Which of these 11 crystals of two elements has a maximum zone-centre phonon frequency without LO shift of 169.32 cm⁻¹, within 10.00 cm⁻¹? To find out, we calculate the maximum zone-centre phonon frequency without LO shift candidate by candidate, with PBE+D3(BJ) in Quantum ESPRESSO.

For every candidate the mean atomic mass is known in advance, as listed below.

| candidate | structure | mean atomic mass (u) |
|---|---|---|
| CuBr | P4/nmm | 71.7 |
| BeCl2 | fluorite | 26.6 |
| Mg2Sn | antifluorite | 55.8 |
| SnF4 | I4/mmm | 38.9 |
| SnS2 | I-42d | 60.9 |
| BaCl2 | fluorite | 69.4 |
| Ag2S | antifluorite | 82.6 |
| CdI2 | P-3m1 | 122.1 |
| AlCl3 | C2/m | 33.3 |
| InS | P6_3/mmc | 73.4 |
| Na2S | antifluorite | 26.0 |

Earlier results for crystals of two elements show that those with a higher mean atomic mass mostly have a lower maximum zone-centre phonon frequency without LO shift. We use this to guide the choice of candidates.

The first candidate is Mg2Sn, and its maximum zone-centre phonon frequency without LO shift comes out as 219.00 cm⁻¹. That lies above the target, so we look for a higher mean atomic mass. The choice is BaCl2, whose mean atomic mass is 69.4 u, and the result is 163.67 cm⁻¹. This crystal is the one we were looking for, so the search ends here.